The aim here is to find the biaxial strain in the (0001) plane for which Ti2AlN (P6_3/mmc) has a volume per atom of 13.331 Å³, within 0.010 Å³, using PBE calculations in VASP 6.6.1. Runs are limited to -0.5, 0, +0.5 and +1 %, and no intermediate settings are available.

Starting at 0 %, we obtain 13.238 Å³. Physically, stretching a crystal usually gives it more volume. As the value so far is too low, the next run was made with +1 %, which yields 13.423 Å³.

From the last two runs, a linear estimate puts the target at roughly +0.50 %. The run at +0.5 %, the nearest available setting, gives 13.330 Å³. This agrees with the target of 13.331 Å³ within the tolerance, and the search ends after three runs.